For TiNb (R-3m), the pressure giving a density of 6.73 g/cm³ within 0.02 g/cm³ is located with PBE calculations in VASP 6.6.1. The settings available for runs are limited to 0, 2.5, 5 and 10 GPa.

At 0 GPa, a value of 6.50 g/cm³ is obtained.

It is known that pressure raises the density. With the current value too low, 5 GPa was therefore chosen next, and 6.73 g/cm³ was obtained.

This is within the tolerance, and the search ends.